### Finding the right biaxial strain in the (001) plane for a target volume per atom in NiPdGe2 (Pmn2_1)

My question here is simple: what biaxial strain in the (001) plane brings the volume per atom of NiPdGe2 (Pmn2_1) to 15.21 Å³, give or take 0.01 Å³? To find out, I ran SevenNet-l3i5 calculations in SevenNet. Only the following settings could be computed: 0, +0.75, +1.5 and +2.25 %.

At 0 %, the result is 15.12 Å³.

So far the value was too low. It is well established that stretching a crystal usually gives it more volume, so the next setting to try was +1.5 %, and it gave 15.21 Å³. That result lies within the tolerance, so two runs were all it took.